Wanted is the biaxial strain in the (001) plane at which the density of Cr3GaN (Pm-3m) comes to 7.534 g/cm³, give or take 0.020 g/cm³. The answer comes from calculations with PBE in VASP. Results can be obtained at -3.6, -2.4, -1.2 and 0 % only.

The first run, at −1.2 %, gives 7.262 g/cm³. So far the value is too low. It is known that stretching a crystal usually lowers its density. This points to −2.4 % as the next setting. The result is 7.394 g/cm³. Joined by a straight line, the last two runs reach the target at about −3.7 %. So the next run is at −3.6 %, the nearest setting available. It gives 7.526 g/cm³. This meets the target of 7.534 g/cm³. The search took three runs.

The table lists each run described above, in order.

```
strain (%)  density (g/cm³)
−1.2                  7.262
−2.4                  7.394
−3.6                  7.526
```